Searching over strain along [001] under uniaxial stress for a target volume per atom in Si3GeO8 (Pmmm)

Using PBEsol in GPAW, I searched for the strain along [001] under uniaxial stress that brings the volume per atom of Si3GeO8 (Pmmm) to 8.327 Å³, within 0.006 Å³. Runs can be done at -1.5, -1, -0.5 and 0 % and at no other setting.

I began with a run at 0 % and got 8.339 Å³. The value so far is too high. Since stretching a crystal usually gives it more volume, I moved to -1 %, which gave 8.273 Å³. Since the target falls between the runs at -1 % and 0 %, I chose -0.5 %, between the two. It gave 8.307 Å³. This search ended without a match. -0.5 % and 0 % are next to each other among the available settings, and their results enclose 8.327 Å³, yet both fall outside the tolerance. I record 0 % as the closest, with 8.339 Å³. Interpolating linearly between them puts the target at about -0.19 %.